To find a crystal with a longitudinal speed of sound of 6.83 km/s, within 0.10 km/s, among 13 crystals that contain manganese, the candidates are calculated successively with PET-OMat-S in UPET. Previous calculations supply the following values of the mean nearest-neighbour distance for the candidates.

```
candidate	mean nearest-neighbour distance (Å)
MgMnTe2 (R3m)	2.7601
Nb3Mn3Al2 (R3m)	2.6005
LaMnBiAs (I4/mmm)	2.8939
MnCoTe2 (P-3m1)	2.6944
Li2VMn3O8 (C2/m)	1.9297
Mn2HgSn (Pmmm)	2.8903
MnFeNiPd (Pmm2)	2.5706
TiMn6Al3As3 (P-6m2)	2.5337
MnHgTe2 (R3m)	2.7701
MnCrCd2Pt2 (Cm)	2.7240
MnPtTe2 (P-3m1)	2.8323
Mn5Sn3 (P6_3/mcm)	2.6639
MnSe (wurtzite)	2.5699
```

Previous results for crystals that contain manganese indicate that the longitudinal speed of sound is mostly lower where the mean nearest-neighbour distance is larger. This relation informs the selection. MnCoTe2 is calculated first and gives 3.42 km/s. Since the value falls short of the target, the next candidate should have a smaller mean nearest-neighbour distance. The choice falls on Li2VMn3O8 (1.9297 Å), which gives 6.81 km/s. This identifies the crystal sought, and the search concludes after two runs.